## The biaxial strain in the (010) plane at which Ta2O5 (Pbam) reaches the wanted band gap

I looked for the biaxial strain in the (010) plane at which Ta2O5 (Pbam) has a band gap of 2.998 eV, within 0.008 eV. The runs used LDA in VASP 6.6.1. Keep in mind that the settings are limited to -1.2, 0, +1.2 and +2.4 %.

The starting point was 0 %, which gave 2.932 eV.
That was below the target, and one run can't show the direction. A second run at +1.2 % gave 2.874 eV.
A straight line through the last two runs reaches the target at about -1.4 %. The nearest available setting is -1.2 %. It gave 3.000 eV.
So -1.2 % does it, with 3.000 eV. In total I needed three runs.